**Which strain along [111] under uniaxial stress gives TiNiGe (half-Heusler) the wanted band gap**

This exercise finds the strain along [111] under uniaxial stress giving TiNiGe (half-Heusler) a band gap of 0.627 eV, within 0.006 eV. All runs are PBEsol calculations in FLEUR MaX-R8.1. These calculations start from structures relaxed with HSE06. The calculations can be set up for the following settings and no others: 0, +0.8, +1.6 and +2.4 %.

We start at +1.6 % and obtain 0.612 eV. The result falls short of the target. A second run at +0.8 % is needed to see the trend, and it yields 0.640 eV. The settings +0.8 % and +1.6 % are neighbours, and the target of 0.627 eV lies between their results. Neither result is within the tolerance. The closest is +0.8 %, with 0.640 eV. A straight line between the two results reaches the target at about +1.17 %.